For SiGe (R-3m), the maximum zone-centre phonon frequency without LO shift is to be brought to 476.4 cm⁻¹, within 0.4 cm⁻¹, by choosing the strain along [11-20] under uniaxial stress. Calculations with PBEsol in VASP 6.6.1 at different settings settle the question. Here the available settings are 0, +1, +2 and +3 %, and results exist for no others.

At 0 %, the first run gives a value of 481.1 cm⁻¹. We started at one end of the available settings, and the value there is too high. Only the settings on the opposite side can help, so the next run uses +1 % and yields 478.7 cm⁻¹.

Drawing a straight line through the last two results, we expect the target near +2.0 %. We therefore run at +2 %, the closest available setting, and obtain 476.6 cm⁻¹. Since this lies within the tolerance of the target value, we stop here, having made three runs in total.